Which of 10 single layers has an effective electron mass within 0.010 mₑ of 0.370 mₑ? Candidates are calculated one by one with PBE in CP2K. Earlier calculations give the band gap for every candidate, as shown in the following table.

| candidate | band gap (eV) |
|---|---|
| CaHI | 3.8 |
| SnPb5O6 | 2.5 |
| WO2 | 1.4 |
| Zr3Se5S | 0.6 |
| ZrHf2TiS8 | 0.7 |
| La2Bi2Se3SO2 | 0.8 |
| TiO2 | 3.4 |
| InBCO | 0.8 |
| CaHCl | 4.1 |
| CaHBr | 4.5 |

The choice is guided by earlier results for single layers: a larger effective electron mass is mostly found where the band gap is larger.

The first calculation, for CaHBr, yields an effective electron mass of 0.677 mₑ. Above target. Next is CaHI, chosen for its smaller band gap (3.8 eV), with the result 0.631 mₑ. To bring the value down, SnPb5O6 is calculated next, with a smaller band gap of 2.5 eV. It yields 0.460 mₑ. On a linear estimate, the target corresponds to a band gap of about 1.8 eV. Among the candidates not yet tried, WO2 is closest with 1.4 eV. Its result is 0.368 mₑ. This crystal meets the target, which ends the search.